Question: what share of Ag replaced by Cd gives ScAgSn (P-62m) a lattice parameter c of 4.3720 Å, within 0.0070 Å? The runs below use SevenNet-0 as implemented in SevenNet. Runs are available at 0, 33.3, 66.7 and 100 % and at no other settings.

At 100 %, the result is 4.1933 Å.
My first run used the setting at one end of the range, and its result came out too low. That leaves only settings on one side, so I ran 33.3 % next, which gives 4.3694 Å.
This result lies within the tolerance of the target, and I stop after two runs.